The share of Zn replaced by Mg that gives Zn3CdO4 (Amm2) a chosen longitudinal speed of sound

Here, MACE-MPA-0 calculations in MACE 0.3.16 locate the share of Zn replaced by Mg that gives Zn3CdO4 (Amm2) a longitudinal speed of sound of 5.14 km/s to within 0.03 km/s. Only the settings 0, 33.3, 66.7 and 100 % are available for this search.

A first run at 66.7 % returns 5.51 km/s. Too high so far. Since one run cannot show the direction, the search tries 100 % next, which gives 5.94 km/s.

The last two runs, joined by a straight line, point to about 38 %. The search takes 33.3 %, the nearest available, and obtains 5.20 km/s. The direction is right, the step too small. The next run, at 0 %, gives 5.06 km/s. The search ends without a match. The results for 0 % and 33.3 %, two adjacent settings, enclose 5.14 km/s but both miss the tolerance. Of the two, 33.3 % comes closest with 5.20 km/s. Interpolating linearly between them gives an estimate of about 19 %.